# Screening crystals of the CdI2 type for a target Young's modulus

This page tracks a search through 10 crystals of the CdI2 type for a Young's modulus of 83 GPa within 2 GPa, with each candidate calculated separately in CP2K 2026.2 at the LDA level. We start from the mean nearest-neighbour distance of each candidate, which earlier calculations provide, as shown in the following table.

| candidate | mean nearest-neighbour distance (Å) |
|---|---|
| VBr2 | 2.57 |
| ZrS2 | 2.53 |
| ZrTe2 | 2.86 |
| SnS2 | 2.56 |
| Al2Co | 2.40 |
| VSe2 | 2.44 |
| VI2 | 2.78 |
| ZrSe2 | 2.66 |
| GeSe2 | 2.54 |
| SnSe2 | 2.70 |

To pick candidates, we rely on what earlier results for crystals of the CdI2 type show: those with a larger mean nearest-neighbour distance mostly have a lower Young's modulus. The search begins with Al2Co, at 164 GPa. Because the result is too high, we choose SnSe2 next, whose mean nearest-neighbour distance of 2.70 Å is larger. Its value is 52 GPa. A linear estimate based on the last two results points to a mean nearest-neighbour distance of about 2.62 Å. Among the candidates still open, ZrSe2 (2.66 Å) is nearest, giving 64 GPa. Fitting a straight line through the two most recent results gives a mean nearest-neighbour distance of about 2.60 Å, and the nearest remaining candidate, VBr2 at 2.57 Å, yields 41 GPa. Contrary to the rule of thumb, VBr2 takes us further from the target, which shows that the mean nearest-neighbour distance alone does not decide the outcome. We carry on from here. Because the result is too low, we choose VSe2 next, whose mean nearest-neighbour distance of 2.44 Å is smaller. Its value is 83 GPa. This crystal meets the tolerance, and the search closes after five runs.